Which of the crystals of space group P3m1 has the band gap we want

Out of 11 crystals of space group P3m1, we look for one with a band gap of 0.5 eV, within 0.1 eV, and compute the band gap one candidate at a time with AM05 in ABINIT. Before these calculations, we relax the crystal structures with a different method, PBE. The table gives the mean atomic mass of each candidate, which we know from the start:

| candidate | mean atomic mass (u) |
|---|---|
| SiGe2Sn | 73 |
| Hg2TeS | 140 |
| ScAlN2 | 25 |
| GaInP2 | 62 |
| ZnPb2Te2S | 128 |
| GaIn2As3 | 87 |
| GaIn2P3 | 65 |
| TaNbN2 | 75 |
| NbSiC2 | 36 |
| TiSiC2 | 25 |
| Zn2TeS | 73 |

Here the mean atomic mass helps us. For crystals of space group P3m1, earlier results show that a higher mean atomic mass mostly means a smaller band gap, so we pick candidates accordingly. Our first calculation, for TaNbN2, gives a band gap of 0.0 eV. That is too low, so we pick a crystal with a lower mean atomic mass: GaInP2, at 62 u, which gives 0.5 eV. That is the one we want, so we stop the search after two runs.